Search among 10 crystals that contain tin for a formation energy of 0.55 eV/atom, within 0.04 eV/atom. Method: r2SCAN+D3(BJ) in VASP, one candidate per run. Previously calculated mean nearest-neighbour distances of the candidates are as follows.

```
candidate	mean nearest-neighbour distance (Å)
WSnS4 (P-3m1)	2.4945
ZrSnS4 (C2/m)	2.5546
TaPt2SnSe8 (P2/m)	2.5572
WSnS4 (Cm)	2.4405
CdSnO2 (P2_1/m)	2.1138
GeSnSeS3 (P3m1)	2.5208
Si2Sn (I4/mmm)	2.6325
Zr2PtSnS8 (C2/m)	2.4687
HfSnTeS3 (Pm)	2.5996
ZnSnO2 (P4/nmm)	2.0568
```

Among crystals that contain tin, a larger mean nearest-neighbour distance mostly goes with a higher formation energy, according to earlier results. The search uses this. Starting with Zr2PtSnS8, the calculation gives −1.12 eV/atom. Below target. Si2Sn, whose mean nearest-neighbour distance is larger at 2.6325 Å, gives 0.53 eV/atom. This crystal satisfies the search for 0.55 eV/atom. Total: two runs.